## Finding the right isotropic strain for a target shortest interatomic distance of MgSe (rock salt)

For MgSe (rock salt), which isotropic strain brings the shortest interatomic distance to 2.696 Å, give or take 0.003 Å? We find out by running r2SCAN in the unnamed plane-wave code. Calculations can be done at -2.5, -2, -1.5 and 0 % and at no other settings.

At -2.5 %, the first result is 2.668 Å. The current value is too low. From physics, stretching the lattice lengthens the bonds, so the search moves on to -2 %. The result is 2.681 Å.

A straight line through the last two runs reaches the target at about -1.42 %. The nearest available setting is -1.5 %, and it gives 2.695 Å. This is within the tolerance, and no further runs are needed.